Aim: among 12 films that contain cobalt, find one with a net spin moment per atom of 1.3 μB, within 0.1 μB. Candidates are calculated one by one with PBEsol in GPAW 26.7.0.

Known density of states near the Fermi level per candidate, taken from previous calculations:

```json
[
  {"candidate": "CoNiCu(0001)", "crystal structure": "–", "film": "12 Å, Cu at the surface", "DOS within 0.2 eV of the Fermi level (states/eV per atom)": 1.040},
  {"candidate": "Co6Pd(100)", "crystal structure": "C2/m", "film": "7.8 Å", "DOS within 0.2 eV of the Fermi level (states/eV per atom)": 1.224},
  {"candidate": "CoNi(10-10)", "crystal structure": "R-3m", "film": "5.6 Å", "DOS within 0.2 eV of the Fermi level (states/eV per atom)": 1.381},
  {"candidate": "Fe2Co3Si4(111)", "crystal structure": "–", "film": "9 Å, Fe at the surface", "DOS within 0.2 eV of the Fermi level (states/eV per atom)": 0.370},
  {"candidate": "InCo2Sb(100)", "crystal structure": "P2_1", "film": "14.8 Å", "DOS within 0.2 eV of the Fermi level (states/eV per atom)": 0.901},
  {"candidate": "Co3Se4(001)", "crystal structure": "C2/m", "film": "15.8 Å", "DOS within 0.2 eV of the Fermi level (states/eV per atom)": 0.825},
  {"candidate": "CoAg(11-20)", "crystal structure": "WC type", "film": "4.0 Å", "DOS within 0.2 eV of the Fermi level (states/eV per atom)": 0.988},
  {"candidate": "Co2Ir3(001)", "crystal structure": "–", "film": "10 Å, Co at the surface", "DOS within 0.2 eV of the Fermi level (states/eV per atom)": 1.309},
  {"candidate": "CoNiCu2(110)", "crystal structure": "Pmmm", "film": "6.1 Å", "DOS within 0.2 eV of the Fermi level (states/eV per atom)": 1.098},
  {"candidate": "TiCoO3(0001)", "crystal structure": "R-3", "film": "9.2 Å", "DOS within 0.2 eV of the Fermi level (states/eV per atom)": 0.692},
  {"candidate": "CoCu3Ag(010)", "crystal structure": "Imm2", "film": "5.4 Å", "DOS within 0.2 eV of the Fermi level (states/eV per atom)": 0.891},
  {"candidate": "Co10B3P2(101)", "crystal structure": "–", "film": "8 Å, P at the surface", "DOS within 0.2 eV of the Fermi level (states/eV per atom)": 1.004}
]
```

Guide for the search: in films that contain cobalt, earlier results pair a higher density of states near the Fermi level mostly with a larger net spin moment per atom. First run on CoNiCu(0001): 0.8 μB. Since the value is below the target, CoNi(10-10) follows, with its higher density of states near the Fermi level of 1.381 states/eV per atom. It gives 1.2 μB. The target was 1.3 μB, and this crystal meets it. Search stopped after two runs.